Question: which of 14 crystals of space group P31m reaches a longitudinal speed of sound of 4.76 km/s, within 0.20 km/s? Candidates are taken one by one and calculated with SevenNet-l3i5 in SevenNet.

For every candidate the mean atomic mass is known in advance. It is given in the table below.

<table>
<tr><th>candidate</th><th>mean atomic mass (u)</th></tr>
<tr><td>MgZn2Cd3Te6</td><td>105</td></tr>
<tr><td>Al6AsN5</td><td>26</td></tr>
<tr><td>AlGa3In2N6</td><td>46</td></tr>
<tr><td>Mg2ZnCd3Te6</td><td>101</td></tr>
<tr><td>Zn3Si2GeP6</td><td>43</td></tr>
<tr><td>Al2Ga3InN6</td><td>38</td></tr>
<tr><td>Al5GaN6</td><td>24</td></tr>
<tr><td>Si6GeSn5</td><td>70</td></tr>
<tr><td>Si6SnC5</td><td>29</td></tr>
<tr><td>Sc6AsN5</td><td>35</td></tr>
<tr><td>Sc5AlN6</td><td>28</td></tr>
<tr><td>Ga5InAs6</td><td>76</td></tr>
<tr><td>B6Sb3AsP2</td><td>47</td></tr>
<tr><td>ZrTa2Si9C12</td><td>35</td></tr>
</table>

To choose among the candidates, we use what earlier results show for crystals of space group P31m: a higher mean atomic mass mostly comes with a lower longitudinal speed of sound.

For Sc5AlN6, the first candidate, the result is 7.82 km/s. The result is too high. We move to a crystal with a higher mean atomic mass, Si6GeSn5 (70 u), which gives 4.46 km/s. Since the value lies below the target, we take B6Sb3AsP2, whose mean atomic mass is lower at 47 u. Its result is 6.75 km/s. The runs are finished, with no crystal reaching the target. The search rule and the results collected so far suggest a mean atomic mass between 47 u and 70 u. Among the candidates not yet tried, none falls between these two values. The best result came from Si6GeSn5, at 4.46 km/s.